### Strain along [001] under uniaxial stress as a route to a target minimum direct gap in SiO2 (rutile)

The strain along [001] under uniaxial stress is varied until the minimum direct gap of SiO2 (rutile) comes to 4.723 eV, within 0.030 eV. The runs use PBE in CP2K. Only 0, +1.5, +3 and +4.5 % are possible as settings for the runs.

The first run, at 0 %, gives 4.906 eV. The result of the first run, taken at an end of the available settings, is too high. This leaves the settings on one side only. With +1.5 %, the calculation gives 4.709 eV.

This result is close enough to the target, so no further run is needed. Between the runs, the value would be exactly 4.723 eV at about +1.39 %, by interpolation.